Calculations at the PBEsol level with Quantum ESPRESSO were used to find the biaxial strain in the (0001) plane for which the volume per atom of Cd2SeS (P-6m2) equals 22.0 Å³ to within 0.1 Å³. The search is limited to the values -1.2, 0, +1.2 and +2.4 %, at which calculations can be performed.

The search was started at 0 %, where 21.4 Å³ was found.

The value obtained so far was too low. Since stretching a crystal usually gives it more volume, the search moved to +1.2 %, which gave 21.7 Å³.

The target is reached at about +2.4 % according to a straight line through the last two results. At +2.4 %, the closest available setting, 22.0 Å³ was found.

The target of 22.0 Å³ is thus met within the tolerance, and the search was concluded after three runs.